The target is a volume per atom of 5.971 Å³ for C (diamond), within 0.600 Å³. The setting to vary is share of C replaced by Ge. Each run uses PBE in GPAW. The settings at which a calculation may be performed are restricted to 0, 12.5, 50, 75 and 100 %.

The first result is 23.971 Å³. It comes from the run at 100 %.

The first value was too high. It came from a setting at the end of the range. Every other setting lies on the same side. We try 50 % and get 12.297 Å³.

A linear estimate from the last two runs points to about 23 %. The run at 12.5 % is the nearest possible. Its value is 7.243 Å³.

Draw a straight line through the last two results. It meets the target near 3 %. The closest setting is 0 %, which gives 5.678 Å³.

This result is within the tolerance. In total the search used four runs.